For 13 crystals that contain molybdenum, the elastic constant C13 is computed candidate by candidate with PET-MAD-S 1.6 in UPET until one reaches 114.6 GPa within 5.0 GPa. Earlier calculations give the volume per atom of each candidate:

```
candidate,structure,volume per atom (Å³)
TaMo2CN2,P-6m2,10.471
VMoC,I-4m2,11.868
TiMo3CN3,P3m1,10.068
TaMoSiC,R3m,13.340
W2MoSi5Ge,I4mm,13.594
HfW2MoN4,P3m1,10.443
Zr2HfMoF12,R-3m,17.962
TiMoGe2,P4mm,15.541
Sr2WMoO8,I-4,14.617
Al2Mo,I4/mmm,15.060
Ti3Mo3C2N4,P3m1,10.130
Zr2WMoN4,P-6m2,12.756
NbPtMo2,P4_2/mmc,16.084
```

Earlier results for crystals that contain molybdenum show that a larger volume per atom mostly accompanies a lower elastic constant C13. This trend guides the choice of candidates.

The first calculation, for TiMo3CN3, yields 155.8 GPa.

This is above the target, so the next candidate has a larger volume per atom: VMoC, with a volume per atom of 11.868 Å³. It gives 115.5 GPa.

As this result lies within tolerance of the target value, this crystal is the one sought.